Target: a density of 3.90 g/cm³ for Li13Sn5 (P-3m1), within 0.04 g/cm³, set by pressure. Runs use r2SCAN+D3(BJ)-ATM in the unnamed plane-wave code. The accessible settings are limited to 0, 3, 6 and 9 GPa.

The search begins at 0 GPa, giving 3.61 g/cm³.

With the value too low and given that pressure raises the density, the next run uses 3 GPa. It gives 3.91 g/cm³.

The result is within the tolerance, so the search stops here, after two runs.

Exactly 3.90 g/cm³ lies at about 2.90 GPa, by interpolation between runs.